Ga2In6Se5S3 (P3m1): the strain along [1-100] under uniaxial stress that gives a minimum direct gap of 0.469 eV within 0.020 eV is sought. Each run uses PBE+D3(BJ) in GPAW 26.7.0. The available settings are -3, -1.5, 0, +1.5 and +3 %, and no others can be run.

At +3 % the result is 0.247 eV. Starting at an end of the range gave a value that was too low. That leaves settings on one side only. The next run uses 0 % and gives 0.460 eV. This result is close enough to 0.469 eV, and the search ends.